For In6SbAs2P3 (P31m), the biaxial strain in the (0001) plane is sought at which the minimum optical phonon frequency equals 16 cm⁻¹, with a tolerance of 1 cm⁻¹. The values are obtained from calculations with GFN1-xTB in tblite 0.8.0. Results can be obtained at -2, -1, 0, +1 and +2 %, and at no other settings.

A first calculation is carried out at +2 % and returns 27 cm⁻¹. A result above the target at the outermost setting leaves only one direction open for the search. The calculation proceeds to 0 %, which gives 23 cm⁻¹. The direction of the last step was correct, but its size was insufficient, so a run at -1 %, beyond the previous setting, follows. It gives 20 cm⁻¹. A straight line through the last two runs reaches the target at about -2.3 %. The nearest available setting is -2 %, which gives 16 cm⁻¹. With this result the target of 16 cm⁻¹ is met within the tolerance, and the search is complete.

The complete set of runs is given in the table below, in chronological order.

```
strain (%)  min. optical phonon at Γ (cm⁻¹)
2                                        27
0                                        23
-1                                       20
-2                                       16
```